# Screening crystals of space group R3m for a target value of the band gap

Among 11 crystals of space group R3m, one is sought whose band gap equals 0.995 eV within 0.200 eV. The candidates are calculated one after the other with PBE0@PBE in GPAW 26.7.0. The crystal structures had been relaxed with PBE before these calculations. The mean atomic mass is known for every candidate and is given in the following table.

| candidate | mean atomic mass (u) |
|---|---|
| MgCd3HgTe5 | 120.01 |
| SrSnO2 | 59.58 |
| AlGaSbAs | 73.35 |
| Ge4TeSe3 | 81.88 |
| GeSnTeSe | 99.48 |
| KTaO3 | 53.61 |
| SrZrO3 | 45.37 |
| CsLiTa2O6 | 59.77 |
| MgGaInO4 | 38.98 |
| NaAgIBr | 84.42 |
| AlInP2 | 50.94 |

Among crystals of space group R3m, the band gap has in earlier results mostly fallen as the mean atomic mass rises, and the search is guided accordingly.

For SrSnO2, the first candidate, the calculation gives 3.361 eV. The result lies above the target. The next choice is therefore GeSnTeSe, whose mean atomic mass of 99.48 u is higher. Its result is 1.092 eV. This lies within the tolerance, and the crystal is accordingly the one sought.